Which of 11 point defects in crystals that contain lithium has a defect formation energy of 5.5 eV, within 0.2 eV? Each candidate is calculated in turn. The calculations use PET-OMat-S+D3(BJ) in UPET. The table below shows the outward shift of the neighbours for each candidate. These values come from earlier calculations.

```
candidate    crystal structure                                             defect  mean outward shift of neighbours (Å)
Li2TaNbO6                   R3                       Nb vacancy, cell of 39 atoms                                 0.285
SrLiTiH6                 F-43m                       Li vacancy, cell of 35 atoms                                 0.043
LiAgAu2I8                  P-1         Au vacancy (site 2 of 2), cell of 23 atoms                                -0.102
Li4CdP2                   R-3m                Li-on-Cd antisite, cell of 28 atoms                                -0.069
Li2GeTeO6                   R3  Te-on-Li antisite (3-fold site), cell of 40 atoms                                 0.203
NaLiTa2O6                   R3                       Na vacancy, cell of 39 atoms                                 0.012
Li4ZnCd3As4              P-43m         Li vacancy (4-fold site), cell of 23 atoms                                 0.002
LiInTe2                  I-42d                       Li vacancy, cell of 31 atoms                                -0.235
Li2MgPb               P6_3/mmc                       Mg vacancy, cell of 23 atoms                                -0.152
Li5CuSO2                P4/mmm                Li-on-Cu antisite, cell of 36 atoms                                -0.043
Li2Mo6P3Cl3                 Pm         Mo vacancy (site 2 of 6), cell of 27 atoms                                -0.090
```

Among point defects in crystals that contain lithium, a larger outward shift of the neighbours mostly goes with a higher defect formation energy. Earlier results show this. The choice of candidate follows from it.

The Nb vacancy in Li2TaNbO6 is calculated first. Its defect formation energy is 15.6 eV. The result is above the target. So a crystal with a smaller outward shift of the neighbours comes next: the Li-on-Cu antisite in Li5CuSO2, at -0.043 Å. It yields -1.8 eV. The last two results define a straight line. It reaches the target at an outward shift of the neighbours of roughly 0.095 Å. The Li vacancy in SrLiTiH6, at 0.043 Å, is the nearest remaining crystal. It yields 2.5 eV. The result is below the target. So a crystal with a larger outward shift of the neighbours comes next: the Te-on-Li antisite in Li2GeTeO6, at 0.203 Å. It yields 5.6 eV. This crystal is the one sought. The search ends.